The task is to find, among 13 crystals that contain nickel, a crystal with a formation energy of -0.5893 eV/atom, give or take 0.0200 eV/atom. Calculations with SevenNet-0, carried out in SevenNet, are made for one candidate after another. From earlier calculations, we know the mean nearest-neighbour distance of each candidate. The values are collected in the table below.

| candidate | structure | mean nearest-neighbour distance (Å) |
|---|---|---|
| AlNi | R-3m | 2.50 |
| AlNiCuAg | F-43m | 2.60 |
| CoNiSiGe | Pmn2_1 | 2.33 |
| NiCu2Rh2 | Immm | 2.46 |
| Mg2Ni3P | R-3m | 2.42 |
| NbNi6Mo | P-6m2 | 2.53 |
| Al4NiAg3 | R-3m | 2.71 |
| NiPt3Si2Ge2 | Pm | 2.42 |
| LiNi6P4 | P-6m2 | 2.29 |
| CoNi2PdSi8 | Pmm2 | 2.34 |
| BeFeNiSi | F-43m | 2.33 |
| AlNi4Si | P-6m2 | 2.34 |
| NiCuRh | P3m1 | 2.54 |

Since earlier results for crystals that contain nickel show that a larger mean nearest-neighbour distance mostly goes with a higher formation energy, the mean nearest-neighbour distance of each candidate serves as a guide in choosing which one to try.

For the first candidate, NiPt3Si2Ge2, the formation energy is found to be -0.5659 eV/atom. Since the value lies above the target, we turn to a crystal with a smaller mean nearest-neighbour distance, namely CoNi2PdSi8 with 2.34 Å, and obtain -0.3775 eV/atom. CoNi2PdSi8 brings the value further from the target, contrary to the guide. The mean nearest-neighbour distance is therefore not all that counts, and the search continues. Because the last value is too high, the next candidate should have a smaller mean nearest-neighbour distance. LiNi6P4, at 2.29 Å, is chosen and yields -0.5845 eV/atom. This is within the tolerance around the target of -0.5893 eV/atom, so the crystal sought has been found.